Search over strain along [0001] under uniaxial stress for K4TaSbO6 (P3). Goal: density 4.68 g/cm³ ± 0.01 g/cm³. Each run uses SevenNet-l3i5+D3(BJ) in SevenNet 0.13.0. The available settings are limited to -4.5, -3, -1.5 and 0 %.

The first run, at 0 %, gives 4.50 g/cm³. The value is too low. Since stretching a crystal usually lowers its density, the next setting is -3 %, which gives 4.62 g/cm³. A straight line through the last two runs reaches the target at about -4.5 %. The nearest available setting, -4.5 %, gives 4.68 g/cm³. The target was 4.68 g/cm³. This result is within tolerance, and the search stops here.